At what pressure does the mean nearest-neighbour distance of LaGa2Ni (Cmmm) come to 2.52 Å, within 0.01 Å? To find out, calculations were run with PET-OMAD-S in UPET. Calculations are available only at the settings 0, 3, 6, 9 and 12 GPa.

A first calculation at 0 GPa gives a value of 2.60 Å. It is established that pressure usually brings the atoms closer together. Since the value so far is too high, the search moved to 3 GPa, where the calculation gave 2.58 Å. From the last two runs, a linear estimate puts the target at roughly 12.0 GPa. At 12 GPa, the nearest setting available, the result is 2.52 Å. This meets the target of 2.52 Å within the tolerance, and the search concludes after three runs.